Out of 10 crystals that contain aluminium, I want one whose formation energy comes to -0.52 eV/atom within 0.04 eV/atom. The calculations use r2SCAN in the unnamed code, and I do them for one candidate at a time. The candidates and their mean nearest-neighbour distances, taken from earlier calculations, are listed below.

```
candidate           mean nearest-neighbour distance (Å)
Al2GaBiSb4 (P-4m2)                                 2.72
Al2InAsP2 (P3m1)                                   2.42
Nb3Al (Immm)                                       2.79
ScAl2Ga3N6 (P3m1)                                  1.93
AlCu (WC type)                                     2.57
AlWC2 (P3m1)                                       1.97
Al2In4Sb5P (P3m1)                                  2.68
GaAlN2 (R3m)                                       1.90
AlGa2In3As6 (P1)                                   2.50
ScAl2B2N5 (R3m)                                    1.72
```

Among crystals that contain aluminium, a larger mean nearest-neighbour distance has mostly gone with a higher formation energy in earlier results, so I chose the next candidate on that basis. I began with Al2In4Sb5P. Its formation energy comes out as -0.24 eV/atom. The value lies above the target, which points to a smaller mean nearest-neighbour distance. The next candidate is Al2InAsP2, with 2.42 Å, and it yields -0.57 eV/atom. A straight line through the last two points gives a target mean nearest-neighbour distance of roughly 2.46 Å. Among those left, AlGa2In3As6 is closest at 2.50 Å, and its result is -0.44 eV/atom. I am closing this search without a match after three runs. To reach -0.52 eV/atom, the results and the search rule put the required mean nearest-neighbour distance between 2.42 Å and 2.50 Å, and I have no untried candidate in that interval. The nearest result came from Al2InAsP2, with -0.57 eV/atom.